At which biaxial strain in the (001) plane does the maximum zone-centre phonon frequency without LO shift of Si5Sn (Imm2) attain 506.81 cm⁻¹, within a tolerance of 0.90 cm⁻¹? This question is addressed by PET-OMAD-S calculations in UPET. The set of settings at which runs were possible comprises -3, -2, -1 and 0 % and no others.

An initial calculation at 0 % yields 487.74 cm⁻¹. A result that is too low at the outermost setting leaves only one direction open. The subsequent run therefore used -2 %, for which the value was 499.78 cm⁻¹. A linear estimate from the last two runs gives about -3.2 %. The nearest setting that can be used is -3 %, yielding 506.60 cm⁻¹. The value thus meets the target of 506.81 cm⁻¹ within the stated tolerance, and the search ends here after three runs.